Finding a target Drude plasma energy among elemental crystals

We search 12 elemental crystals for a Drude plasma energy of 10.6 eV within 0.1 eV, running LDA in SIESTA on one candidate after another. Earlier calculations supply the Fermi velocity for every candidate. The table collects these values.

```
candidate,mean Fermi velocity (×10⁵ m/s)
Tl (bcc),13.4
Rh (fcc),6.3
Hf (fcc),5.2
Bi (bcc),14.0
Ti (fcc),3.8
Pd (fcc),3.0
Ag (hcp),13.7
Nb (bcc),5.9
Si (I4_1/amd),12.6
Au (fcc),13.9
Al (I4_1/amd),13.8
Pb (fcc),14.8
```

Among elemental crystals, those with a higher Fermi velocity mostly have a higher Drude plasma energy, according to earlier results. We use this to choose the next candidate.

The first calculation, for Al, returns a Drude plasma energy of 12.5 eV. That is too high, so the next candidate has a lower Fermi velocity: Nb, at 5.9 ×10⁵ m/s. It gives 9.6 eV. The result falls short of the target. We move to a higher Fermi velocity and take Si (12.6 ×10⁵ m/s), which yields 10.6 eV. The result lies within the tolerance, so this is the crystal we look for, found after three runs.